Which of 14 crystals that contain aluminium has a band gap of 1.4 eV, within 0.2 eV? We calculate the band gap with WC in SIESTA, one candidate at a time. The structures used here come from an earlier relaxation with PBEsol.

Each candidate has a known mean atomic mass, as follows:

```
candidate          mean atomic mass (u)
Al3As2P (P3m1)                    43.63
AlFeSb2O6 (C2/m)                  42.23
GaAlAs2 (P3m1)                    61.64
Al3Ga3Ag2 (P-4m2)                 63.23
Ti3AlN4 (P3m1)                    28.33
AlGa2P2N (P3m1)                   40.40
Al2AsP (P-4m2)                    39.96
AlGaO3 (R3c)                      28.94
ScAl6InN8 (Cm)                    27.11
Al3Ga3Au2 (P-4m2)                 85.51
Al4As3P (P-43m)                   45.46
ScAlN2 (P3m1)                     24.99
AlAuHgO4 (R3m)                    69.79
AlHO2 (Pnma)                      15.00
```

Earlier results for crystals that contain aluminium give a useful rule. A higher mean atomic mass mostly comes with a smaller band gap. So the mean atomic mass guides the choice.

We calculate Al3Ga3Ag2 first. It gives 0.0 eV. Too low. We move to a lower mean atomic mass and pick Al4As3P, whose mean atomic mass is 45.46 u. This gives 1.2 eV. This crystal meets the target of 1.4 eV. The search ends after two runs.